The aim is to find the biaxial strain in the (001) plane that brings the minimum direct gap of MgAl2Se2S2 (I4_1md) to 1.425 eV, within 0.020 eV. Each run is an LDA calculation in VASP. All geometries had been relaxed with PBEsol prior to the calculations reported here. For reference, the available settings are 0, +1.2, +2.4 and +3.6 %, and no others.

The search starts at 0 %, with a result of 1.668 eV.

A value above the target at the outermost setting leaves settings on one side only. The next, +1.2 %, yields 1.553 eV.

A straight line through the last two runs reaches the target at about +2.5 %. The nearest available setting is +2.4 %, which gives 1.428 eV.

With 1.428 eV at +2.4 %, the target is met.